The task is to find, among 9 crystals that contain germanium, one with a volume per atom of 11.2 Å³, within 0.4 Å³. Candidates are calculated one by one with r2SCAN in VASP 6.6.1.

For guidance, here is the known mean atomic mass of each candidate:

| candidate | structure | mean atomic mass (u) |
|---|---|---|
| KBaGeO3F | P-6m2 | 45.2 |
| GeSn | Cm | 95.7 |
| Ti2V2Si3Ge | Pmmm | 44.3 |
| ZnBeGeSnP4 | I-4 | 48.7 |
| V3GeSnC3 | Pmm2 | 47.5 |
| Zn2GeSnAs4 | I-42m | 77.7 |
| IrMoSiGe | Pmm2 | 97.2 |
| Ge2O3 | P2_1/c | 38.7 |
| ZrGeO3 | Amm2 | 42.4 |

The choice is guided by earlier results. For crystals that contain germanium, a higher mean atomic mass mostly means a larger volume per atom.

GeSn is calculated first and gives 29.0 Å³. The result is above the target, so we pick a crystal with a lower mean atomic mass. This is Ge2O3, with 38.7 u. It yields 11.0 Å³. The result matches the target within the tolerance. The search ends with this crystal after two runs.